This search looked for the share of Ti replaced by Zr that brought the lattice parameter b of HfTi3Si3Ge (Pm) to 3.7139 Å, with a tolerance of 0.0090 Å, using r2SCAN in the unnamed plane-wave code. Calculations could be carried out only at 0, 33.3, 66.7 and 100 %.

A first calculation was made at 66.7 %. The result was 3.7746 Å.

The value was above the target. Since one run gave no direction, a second run followed at 33.3 %, giving 3.7317 Å.

The previous step moved in the right direction without reaching the target, so the search continued at 0 %, which gave 3.6889 Å.

The search ended without a setting that met the tolerance. The target of 3.7139 Å lay between the results for the neighbouring settings 0 % and 33.3 %, but neither was close enough. The closer of the two was 33.3 %, with 3.7317 Å. A straight line between the two results reached the target at about 19 %.